This protocol describes a search through 8 films with (10-11) faces that contain oxygen for an electron affinity of 4.4 eV, within 0.1 eV. The candidates are calculated one by one with GPAW 26.7.0 at the PBE level.

The following table gives, for each candidate, the band gap as found in earlier calculations.

<table>
<tr><th>candidate</th><th>crystal structure</th><th>film</th><th>band gap (eV)</th></tr>
<tr><td>Al2O3(10-11)</td><td>R-3c</td><td>4.0 Å</td><td>3.4</td></tr>
<tr><td>Sc2O3(10-11)</td><td>R-3c</td><td>8.9 Å</td><td>3.5</td></tr>
<tr><td>GeO2(10-11)</td><td>P3_221</td><td>10.5 Å</td><td>1.0</td></tr>
<tr><td>NaSbO3(10-11)</td><td>R-3</td><td>9.0 Å</td><td>1.9</td></tr>
<tr><td>In2O3(10-11)</td><td>R-3c</td><td>4.6 Å</td><td>1.1</td></tr>
<tr><td>ZnSnO3(10-11)</td><td>R-3</td><td>8.9 Å</td><td>1.3</td></tr>
<tr><td>MgSiO3(10-11)</td><td>R-3</td><td>7.9 Å</td><td>3.1</td></tr>
<tr><td>TiO2(10-11)</td><td>P3_121</td><td>3.9 Å</td><td>2.6</td></tr>
</table>

The choice is guided by earlier results for films with (10-11) faces that contain oxygen. In those, crystals with a larger band gap mostly show a smaller electron affinity.

We start with In2O3(10-11) and obtain an electron affinity of 4.8 eV. That is too high, so a crystal with a larger band gap is next: ZnSnO3(10-11), with a band gap of 1.3 eV. It gives 5.6 eV. Contrary to the rule of thumb, ZnSnO3(10-11) took us further from the target. The band gap evidently does not decide everything, and the search goes on. Since we are above the target, we move to a larger band gap. NaSbO3(10-11), at 1.9 eV, gives 4.4 eV. This crystal is therefore the one we were looking for, and the search ends after three runs.